The question for TiGeO4 (Cmmm) is at which biaxial strain in the (001) plane its mean nearest-neighbour distance reaches 1.8974 Å, within 0.0020 Å. We answer it with rigid-ion Morse calculations in LAMMPS. It is worth keeping in mind that the runs are limited to a fixed set of settings, namely -1.6, -0.8, 0, +0.8 and +1.6 %.

A first calculation at 0 % yields 1.9065 Å. As stretching a crystal usually moves its atoms apart, and the present value is too high, the search moves towards -0.8 %. With this setting we obtain 1.8971 Å. This result is close enough to the target of 1.8974 Å, and the search stops after two runs. By interpolation between the runs, exactly 1.8974 Å corresponds to about -0.774 %.